Which of 12 crystals of three elements has a minimum direct gap of 3.9 eV, within 0.2 eV? To find out, the minimum direct gap was calculated for one candidate after another with HSEsol in VASP. Prior to the calculations reported here, each structure was relaxed with PBEsol.

Below is a table of the candidates with their mean atomic mass, which is already known.

| candidate | mean atomic mass (u) |
|---|---|
| GaIn2N3 (Immm) | 56.90 |
| Sc2AlN3 (Cmc2_1) | 26.49 |
| ZnCdO2 (Pmc2_1) | 52.45 |
| Pb2SeS (R-3m) | 131.36 |
| LiTaO3 (Cmcm) | 47.18 |
| KMgH3 (cubic perovskite) | 13.29 |
| NaCoO2 (R-3m) | 28.48 |
| GaBN2 (P3m1) | 27.14 |
| BaTiO3 (Amm2) | 46.64 |
| HfSnO4 (P2_12_12) | 60.20 |
| AlInP2 (R3m) | 50.94 |
| CrPbO4 (Pnma) | 53.87 |

The choice of candidates was guided by earlier results for crystals of three elements, in which a higher mean atomic mass is mostly accompanied by a smaller minimum direct gap. First, GaBN2 was calculated, and the result is 4.7 eV. As this is too high, a crystal with a higher mean atomic mass was needed, and BaTiO3, at 46.64 u, gives 3.9 eV. Since this is within the tolerance, the search ended here with the crystal that was being looked for, having needed two runs.